## Screening crystals of space group P-3m1 that contain sulfur by density

Goal: a density of 7.4 g/cm³, within 0.2 g/cm³, among 11 crystals of space group P-3m1 that contain sulfur. Candidates are calculated singly with PBE in VASP. Known values of the mean atomic mass for the candidates are listed here.

| candidate | mean atomic mass (u) |
|---|---|
| CdS2O2 | 41.7 |
| Bi2S | 150.0 |
| ZnIn2S4 | 60.5 |
| Ca5Si2S2 | 35.6 |
| Hf2W2TeS | 147.4 |
| Zr2SeS2 | 65.1 |
| Ga2PdS2 | 62.0 |
| Ga2S5 | 42.8 |
| NaLi3S2 | 18.0 |
| Tl3S2 | 135.5 |
| Sc5S | 42.8 |

Among crystals of space group P-3m1 that contain sulfur, a higher mean atomic mass mostly goes with a higher density, as earlier results show. The search uses this to pick candidates.

We start with Ca5Si2S2 and obtain 2.5 g/cm³.

Below the target: the next choice is Tl3S2, with a higher mean atomic mass of 135.5 u, giving 7.5 g/cm³.

This crystal is the one sought, and the search ends.